## Crystal selection by effective hole mass among crystals that contain lead

The question is which of 10 crystals that contain lead has an effective hole mass equal to 0.206 mₑ to within 0.020 mₑ. Candidates are calculated one after another with PBE, using VASP. Structures used in these calculations had been relaxed with PBEsol.

The minimum direct gap of each candidate, known from earlier calculations, is listed below.

| candidate | structure | minimum direct gap (eV) |
|---|---|---|
| TiSnPb2O6 | R3m | 2.73 |
| ZrTiPb2O6 | P4/mmm | 1.65 |
| HgPbSeS | P3m1 | 0.80 |
| HfTiPb2O6 | P4mm | 2.89 |
| SrTi2PbO6 | Amm2 | 1.70 |
| GePb4Te4Se | R3m | 0.51 |
| TiSnPb2O6 | Pmm2 | 2.20 |
| TaAlPb2O6 | P4/mmm | 1.51 |
| Cs2CdPbBr6 | Fm-3m | 2.59 |
| ZrPbSeO2 | P4/mmm | 1.09 |

For crystals that contain lead, earlier results indicate that minimum direct gap and effective hole mass mostly rise together: a larger minimum direct gap goes with a larger effective hole mass. This relation is used to select candidates.

The first candidate is SrTi2PbO6. Its effective hole mass is 0.642 mₑ. Since the value exceeds the target, the search moves to a smaller minimum direct gap. GePb4Te4Se, at 0.51 eV, gives 0.194 mₑ. The value lies within the tolerance around the target of 0.206 mₑ, so this crystal is the one sought.